Among 10 sheets that contain tellurium, one with an ionisation energy of 5.232 eV, within 0.020 eV, was sought. Each candidate was calculated in turn with PBE+D4 in VASP 6.6.1. Before these calculations, all structures were relaxed with PBE+D3(BJ). The table below lists the band gap of the candidates, taken from earlier calculations.

```
candidate             form  band gap (eV)
Sb2Te3            2 layers          0.380
BiSb3Te4Se2   single layer          0.700
GaTe          single layer          1.524
CuTe2Cl           2 layers          0.611
BiSbTe3           2 layers          0.449
Bi3SbTe6      single layer          0.920
Bi2Sb2Te3Se3      2 layers          0.361
Bi4Te3Se3         2 layers          0.536
Bi2Te2Se          2 layers          0.490
Ga2TeSe           4 layers          0.650
```

Earlier results for sheets that contain tellurium showed that those with a larger band gap mostly had a higher ionisation energy. This guided the choice of candidates.

1. The first candidate was Sb2Te3, with an ionisation energy of 4.647 eV.
2. To raise the value, a larger band gap was needed. GaTe, with a band gap of 1.524 eV, came next and gave 5.318 eV.
3. To bring the value down, a smaller band gap was needed. Bi3SbTe6, with a band gap of 0.920 eV, came next and gave 5.236 eV.

With this, the crystal matching 5.232 eV had been found, after three runs.